Pressure as a means of setting the lattice parameter a of NaNO3 (R-3c)

The question addressed here is what pressure gives NaNO3 (R-3c) a lattice parameter a of 5.1165 Å, within 0.0070 Å. It is answered by a sequence of PBE calculations in VASP. Calculations are available only at the following settings: 0, 1.5, 3 and 6 GPa.

Starting at 0 GPa, the value obtained is 5.1630 Å. So far the result is too high. It is known that pressure usually shortens the lattice parameters. The search therefore moves to 1.5 GPa, which yields 5.1130 Å. This is close enough to the target of 5.1165 Å to satisfy the tolerance. The search therefore ends, having required two runs. An interpolation between the calculated points places the exact value of 5.1165 Å at roughly 1.40 GPa.